## WGe2 (I4/mmm): finding the pressure that gives a chosen maximum zone-centre phonon frequency without LO shift

The task is to find the pressure that gives WGe2 (I4/mmm) a maximum zone-centre phonon frequency without LO shift of 281.17 cm⁻¹, to within 0.50 cm⁻¹. The maximum zone-centre phonon frequency without LO shift is calculated with r2SCAN in GPAW. The settings open to calculation are 0, 1.5, 3 and 4.5 GPa.

The search starts at 0 GPa, where the value is 273.94 cm⁻¹. The opening run sat at one end of the range of settings. Its value is too low. This leaves only the settings on one side. The search continues with 1.5 GPa, which yields 276.89 cm⁻¹. By a linear estimate, the target lies at about 3.7 GPa. The closest setting we can use is 3 GPa, which gives 279.72 cm⁻¹. A further step in the same direction is needed. The run at 4.5 GPa gives 282.42 cm⁻¹. The search ends without a setting that meets the tolerance. The target of 281.17 cm⁻¹ is bracketed by the results for 3 GPa and 4.5 GPa, which are neighbours. Of these, 4.5 GPa comes closest, with 282.42 cm⁻¹. Between the two results, a straight line meets the target near 3.8 GPa.